Screening crystals of space group Cm by longitudinal speed of sound

Among 14 crystals of space group Cm, which one reaches a longitudinal speed of sound of 3.379 km/s within 0.200 km/s? The longitudinal speed of sound is calculated for a single candidate at a time, using PET-OMat-S in UPET. The table below gives the mean nearest-neighbour distance for each candidate, as obtained in earlier calculations.

| candidate | mean nearest-neighbour distance (Å) |
|---|---|
| NiPdPt2Ir4Si8 | 2.40 |
| CdCu3O4 | 1.99 |
| Si5SnC6 | 1.91 |
| Ca4IBr7 | 2.93 |
| Ge6Te5Se | 2.79 |
| Zn4Be2Te2Se3S | 2.37 |
| AlGa2In3N6 | 2.00 |
| Si5Ge3SnC3 | 2.06 |
| In3SbAsP | 2.66 |
| Al3Ga2In3PN7 | 1.99 |
| ScAl2Ga3N6 | 1.94 |
| VW3Si7Ge | 2.60 |
| VMoSiGe3 | 2.64 |
| GaCuHg2Se3S | 2.45 |

Within crystals of space group Cm, earlier results show the mean nearest-neighbour distances and longitudinal speeds of sound mostly moving in opposite directions, with a larger mean nearest-neighbour distance usually meaning a lower longitudinal speed of sound. This is what guides our choice.

1. We start with Si5Ge3SnC3, which gives 6.738 km/s.
2. That is too high, so next comes a crystal with a larger mean nearest-neighbour distance: VMoSiGe3, whose mean nearest-neighbour distance is 2.64 Å. It gives 6.440 km/s.
3. The value is too high. Ca4IBr7 has a larger mean nearest-neighbour distance, namely 2.93 Å, so it comes next, giving 3.356 km/s.

So this is the crystal in question, and no further candidates need to be checked.